Screening crystals that contain hafnium by their density

In this example we search among 11 crystals that contain hafnium. The goal is a density of 7.34 g/cm³, within 0.10 g/cm³. We run LAK calculations in VASP, one candidate after another.

The table below lists the mean atomic mass of every candidate. These values are already known.

| candidate | structure | mean atomic mass (u) |
|---|---|---|
| HfTi4CrN6 | P3m1 | 42.17 |
| Hf3SiO8 | Immm | 57.63 |
| SrHfO3 | Imma | 62.82 |
| HfTi6C7 | R-3m | 39.27 |
| ZrHf2MoO8 | P-42m | 56.01 |
| HfSiO4 | Cmmm | 45.10 |
| ZrHf2NbO8 | P-42m | 55.76 |
| Hf3GeO8 | Cmmm | 61.34 |
| HfSi2SnO8 | I-4m2 | 40.11 |
| ZrHfPb2O6 | Pmm2 | 78.01 |
| HfTa2NbC4 | R3m | 85.17 |

Here is a useful pattern from earlier results. Among crystals that contain hafnium, the density is mostly higher when the mean atomic mass is higher. This guides the search.

The search starts at HfSi2SnO8. There the density is 6.20 g/cm³. The value lies below the target. The next candidate should have a higher mean atomic mass. ZrHf2NbO8 has 55.76 u, and it gives 8.14 g/cm³. By a straight line through the last two points, the target lies near 49.31 u in mean atomic mass. HfSiO4 (45.10 u) is nearest and gives 7.34 g/cm³. That is a match. The crystal meets the target of 7.34 g/cm³, and the search ends after three runs.